Calculations with PBEsol in GPAW serve to determine the biaxial strain in the (100) plane at which PbTiO3 (P4mm) reaches a volume per atom of 12.881 Å³, within 0.020 Å³. The accessible settings are limited to -1.5, -0.75, 0, +0.75 and +1.5 %, and no intermediate values can be run.

A first run at 0 % yields 12.632 Å³. Because stretching a crystal usually gives it more volume, a value that is too low indicates which side to search next. The choice is +1.5 %, giving 12.881 Å³. This meets the target of 12.881 Å³ within the tolerance, and no further runs are needed after two runs.